The task is to identify which of 12 crystals of space group P3m1 has a volume per atom within 0.5 Å³ of 11.7 Å³, calculating the volume per atom with GFN1-xTB in tblite for one candidate at a time.

The mean atomic mass of each candidate is known in advance:

```json
[
  {"candidate": "Si9GePb2C12", "mean atomic mass (u)": 36.83},
  {"candidate": "Ge4SnC3", "mean atomic mass (u)": 55.66},
  {"candidate": "TaWMo2Se8", "mean atomic mass (u)": 99.04},
  {"candidate": "SiGe5", "mean atomic mass (u)": 65.21},
  {"candidate": "Si5Ge5C2", "mean atomic mass (u)": 43.97},
  {"candidate": "Ga5BAs6", "mean atomic mass (u)": 67.41},
  {"candidate": "Al6As5P", "mean atomic mass (u)": 47.29},
  {"candidate": "GaInAsP", "mean atomic mass (u)": 72.61},
  {"candidate": "SiC3", "mean atomic mass (u)": 16.03},
  {"candidate": "NbSi4C5", "mean atomic mass (u)": 26.53},
  {"candidate": "W4Se7S", "mean atomic mass (u)": 110.02},
  {"candidate": "Ga2In2SbN3", "mean atomic mass (u)": 66.61}
]
```

For crystals of space group P3m1, earlier results indicate that the volume per atom is mostly larger where the mean atomic mass is higher. The choice of candidates follows this trend.

We start with W4Se7S: 18.6 Å³.

Above target, so the search moves to GaInAsP, with a lower mean atomic mass (72.61 u), and obtains 24.4 Å³.

The result for GaInAsP moved away from the target, against the rule of thumb, so the mean atomic mass is not all that counts. The search continues. Since the value is above the target, the next candidate has a lower mean atomic mass: NbSi4C5 at 26.53 u, giving 11.8 Å³.

This is the crystal the search was looking for.